# The volume per atom of crystals that contain germanium and the search for a target value

We look among 12 crystals that contain germanium for one with a volume per atom of 14.37 Å³, within 0.20 Å³. The volume per atom is calculated with MACE-MPA-0 in MACE 0.3.16, one candidate after another. Before the search begins, the mean atomic mass is known for all candidates. The values are listed below.

| candidate | structure | mean atomic mass (u) |
|---|---|---|
| Pd2Ru3Si3Ge2 | Cmmm | 74.6 |
| Ti2Pt2SiGe | Pmn2_1 | 97.8 |
| TiVSi3Ge | C2 | 42.6 |
| TaW2MoSi6Ge2 | I4mm | 79.9 |
| Hf4Si2GeSnO16 | P-4m2 | 50.7 |
| Zr2HfGeO8 | I-42m | 46.8 |
| Ni3IrGe4 | P2_1/m | 82.4 |
| Pd6SiGeSn | P-6 | 95.3 |
| MgZnGeSnO6 | R3 | 37.7 |
| Ga2FeWGe2 | P-4m2 | 87.4 |
| YTaGe2O8 | I-4m2 | 45.3 |
| Zr2TiGeO8 | Cmm2 | 35.9 |

Among crystals that contain germanium, a higher mean atomic mass mostly goes with a larger volume per atom, as earlier results show. This tells us which candidates to try first.

We begin with MgZnGeSnO6, whose volume per atom comes out at 10.97 Å³.

We are below the target, so a crystal with a higher mean atomic mass comes next. For Ni3IrGe4, with 82.4 u, the value is 14.37 Å³.

With this value inside the tolerance, the search is complete after two runs, and this crystal is the one sought.